## Searching crystals that contain barium for a wanted volume per atom

I want to find which of 12 crystals that contain barium has a volume per atom of 30.29 Å³, within 0.90 Å³. I calculate the volume per atom one candidate at a time with PBEsol in GPAW. The mean atomic mass is already known for every candidate and is listed below.

```
candidate	structure	mean atomic mass (u)
BaCaRu2O6	I-42m	47.55
BaZrAl2O6	I-42m	37.85
BaHfS3	P3m1	82.40
Ba2ReWO6	Fm-3m	74.07
BaCSNCl	P2_1/m	46.17
BaSrPI	R3m	95.71
BaInAs	P6_3/mmc	109.02
BaAg2Se2	I4/mmm	102.20
BaLiH3	cubic perovskite	29.46
Ba2HfO4	I4/mmm	73.88
Ba2PCl	R-3m	85.27
BaSrHfTiO6	F-43m	54.73
```

In earlier results for crystals that contain barium, the mean atomic mass and the volume per atom mostly rise together, with a higher mean atomic mass usually meaning a larger volume per atom. This guides my choice.

My first calculation is for Ba2ReWO6. The result is 12.93 Å³. That is too low, so I take a crystal with a higher mean atomic mass: BaInAs, with 109.02 u. It gives 30.62 Å³. The result is close enough to 30.29 Å³, which makes this the crystal I was after.